Which of these 10 crystals of space group C2/m that contain oxygen has a volume per atom of 11.53 Å³, give or take 0.30 Å³? One candidate at a time, SevenNet-0 calculations in SevenNet answer that.

The table lists the known mean atomic mass for each candidate.

```
candidate,mean atomic mass (u)
ScIn2Cu3O6,46.77
Mg2GeSnO6,33.59
Hf2SiGeO8,48.81
LaGdCu2O4,60.91
ZrSi2GeO8,29.00
Mg2ZnO3,27.00
SiSn3O8,42.68
ZrRuPb2O6,70.27
Ba2LaTaO6,69.05
Na5ReO6,33.10
```

The choice is guided by a trend seen in earlier results for crystals of space group C2/m that contain oxygen: a higher mean atomic mass mostly goes with a larger volume per atom.

1. Starting with LaGdCu2O4, the result is 17.31 Å³.
2. To bring the value down, Mg2ZnO3 is next, as its mean atomic mass is lower (27.00 u). The result is 9.81 Å³.
3. Drawing a straight line through the last two points, the target sits near a mean atomic mass of 34.78 u. The closest remaining candidate is Mg2GeSnO6 at 33.59 u, which gives 10.38 Å³.
4. The last two results, joined by a straight line, reach the target at a mean atomic mass of about 46.89 u. So next is ScIn2Cu3O6, with 46.77 u, giving 13.88 Å³.
5. A straight line through the last two results puts the target at a mean atomic mass of about 37.92 u. Of those left, SiSn3O8 comes nearest (42.68 u), and it gives 11.33 Å³.

It falls within the tolerance, so the crystal has been found.